The question here concerns SiGe (P3m1): for what biaxial strain in the (0001) plane is its minimum direct gap equal to 0.30 eV, within 0.02 eV? I address it with PBEsol, as implemented in VASP 6.6.1. The available data are limited to the settings -0.8, 0, +0.8 and +1.6 %.

The first run, at 0 %, gives 0.42 eV. The result exceeds the target. To learn which way to proceed, I ran a second calculation at +0.8 %, with the result 0.30 eV. This meets the target of 0.30 eV within the tolerance, which concludes the search.